Among 14 crystals that contain oxygen, we seek one whose band gap equals 2.37 eV within 0.08 eV. The band gap is computed with BEEF-vdW in VASP 6.6.1, for a single candidate per run. The crystal structures had been relaxed with HSE06 before these calculations. For every candidate, the mean atomic mass is known beforehand. It is given in the following table.

| candidate | structure | mean atomic mass (u) |
|---|---|---|
| LaZnPO | P4/nmm | 63 |
| Ca2Ti2S3O3 | Fmm2 | 32 |
| Ba3MoO6 | C2/m | 60 |
| KNaNb2O6 | P4/mmm | 34 |
| Ag2HgSiTe2SeO | Cm | 99 |
| TiSi3O8 | P3m1 | 22 |
| SnO2 | Pbcn | 50 |
| Ag2HgSiSe3O | Cm | 87 |
| CaTiO3 | I4/mcm | 27 |
| Ag2HgSiTe3O | Cm | 105 |
| NaNbO3 | cubic perovskite | 33 |
| Ag2HgSiTeSe2O | Cm | 93 |
| LaBiTeO2 | I4mm | 101 |
| Sr3SiO | Pnma | 61 |

For crystals that contain oxygen, earlier results indicate that the band gap is mostly smaller when the mean atomic mass is higher. The next candidate is chosen with this in mind. We start with Sr3SiO and obtain a band gap of 0.38 eV. The result is below the target. We therefore choose a candidate with a lower mean atomic mass, namely CaTiO3 (27 u), and obtain 2.37 eV. This value matches the target of 2.37 eV, so the crystal is the one sought, and we stop here.